Matching the Debye temperature to a target across crystals that contain hafnium

Task: among 15 crystals that contain hafnium, find one with a Debye temperature of 330.2 K ± 10.0 K. Each candidate is calculated separately with PET-OMAD-S in UPET.

For all candidates, the mean atomic mass is known in advance:

| candidate | structure | mean atomic mass (u) |
|---|---|---|
| Hf4Ni4GeSn3 | P-43m | 114.79 |
| HfMoAs2 | Imm2 | 106.07 |
| Hf2Ge | I4/mcm | 143.20 |
| HfTaN | P4/nmm | 124.48 |
| Hf2Ta2CN3 | P-6m2 | 96.61 |
| Hf3TiC4 | Pm-3m | 78.92 |
| Hf3NbN4 | C2/m | 85.55 |
| Hf2VCN2 | P3m1 | 74.66 |
| Hf3TiB8 | P6/mmm | 55.82 |
| Hf3CN2 | I4/mmm | 95.92 |
| HfMo3N4 | C2/m | 65.30 |
| HfIr3 | Cu3Au type | 188.79 |
| HfTiTaN3 | P-3m1 | 74.89 |
| HfAlCu2 | Heusler | 83.14 |
| HfTiB2 | R-3m | 61.99 |

Among crystals that contain hafnium, a higher mean atomic mass has mostly gone with a lower Debye temperature in earlier results, and the search uses this.

First run: Hf3CN2, giving 508.9 K. The result is above the target. We move to a higher mean atomic mass and take Hf2Ge (143.20 u), which gives 297.8 K. From the last two results, a linear estimate puts the target near a mean atomic mass of 135.94 u. The next candidate is therefore HfTaN, with 124.48 u. It gives 304.9 K. Since that is too low, Hf4Ni4GeSn3, with a lower mean atomic mass of 114.79 u, is next. Result: 328.0 K. It meets the target 330.2 K, and the search ends with this crystal.